This search addresses the strain along [0001] under uniaxial stress at which Ag6AsPS6 (R3) attains a minimum direct gap of 1.93 eV (tolerance 0.01 eV), using VASP at the r2SCAN level. No settings other than -1.2, 0, +1.2 and +2.4 % were available for the calculations.

A value of 1.90 eV results from the initial calculation at 0 %. This falls short of the target, and with only one run available the direction of change is unknown. A run at +1.2 % gives 1.86 eV. A straight line through the last two runs reaches the target at about -0.9 %. The nearest available setting, -1.2 %, gives 1.93 eV. With this value, the target of 1.93 eV is reached within the tolerance after three runs, and the search was stopped.